Calculations with PBEsol in VASP serve to establish the strain along [010] under uniaxial stress at which TiTaVSi6 (P2) attains a density of 6.054 g/cm³, within 0.007 g/cm³. The available runs are restricted to the settings 0, +1, +2 and +3 %.

At 0 %, the first run yields 6.101 g/cm³. The last value was too high. Because stretching a crystal usually lowers its density, the search continued at +1 %, where the value is 6.057 g/cm³. This meets the target within the tolerance, and the search is concluded.